The task is to find the biaxial strain in the (001) plane at which the mean nearest-neighbour distance of NaBr (rock salt) reaches 2.938 Å, within 0.002 Å. PBEsol calculations in SIESTA provide the answer. The setup permits calculations at 0, +1.5, +3 and +4.5 % and at no other settings.

At +4.5 %, the first run yields 2.922 Å. Because the first run sits at an end of the range and falls short, the search continues on the one remaining side. Setting +3 % follows and yields 2.938 Å. That result meets the tolerance, and the search ends after two runs.